Calculations with r2SCAN in GPAW 26.7.0 are used to find which of 10 crystals of four elements has a band gap of 1.42 eV. Candidates are taken one by one, and a deviation of up to 0.10 eV is accepted. The formation energy of each candidate is known from earlier calculations:

```json
[
  {"candidate": "AlGa4InSb6", "structure": "P3m1", "formation energy (eV/atom)": -0.225},
  {"candidate": "ZrSiGe2O6", "structure": "Amm2", "formation energy (eV/atom)": -2.267},
  {"candidate": "Zn2Ge2As3P", "structure": "C2", "formation energy (eV/atom)": -0.251},
  {"candidate": "YVNi2Sn2", "structure": "R3m", "formation energy (eV/atom)": -0.446},
  {"candidate": "AlIn2SbAs2", "structure": "P3m1", "formation energy (eV/atom)": -0.336},
  {"candidate": "Co4NiCuS8", "structure": "F-43m", "formation energy (eV/atom)": -0.550},
  {"candidate": "Sc9In2SnB3", "structure": "P-3m1", "formation energy (eV/atom)": -0.587},
  {"candidate": "HfSiSn2O8", "structure": "Pmmm", "formation energy (eV/atom)": -2.415},
  {"candidate": "Mg3Si2GeAs6", "structure": "P31m", "formation energy (eV/atom)": -0.240},
  {"candidate": "Ca4BiAsO", "structure": "Cmcm", "formation energy (eV/atom)": -1.813}
]
```

In crystals of four elements, as earlier results show, the band gap mostly falls as the formation energy rises: a higher formation energy goes with a smaller band gap. This guides the search.

The first candidate is AlGa4InSb6. Its band gap comes out as 0.19 eV. That is too low, so the next candidate has a lower formation energy: Sc9In2SnB3, with -0.587 eV/atom. It gives 0.00 eV. This is against the rule of thumb: Sc9In2SnB3 lies further from the target. Other factors besides the formation energy matter. The search continues. Since the value is too low, Ca4BiAsO is chosen next for its lower formation energy, -1.813 eV/atom. It gives 1.38 eV. The result meets the target value 1.42 eV. This crystal is the one sought, found after three runs.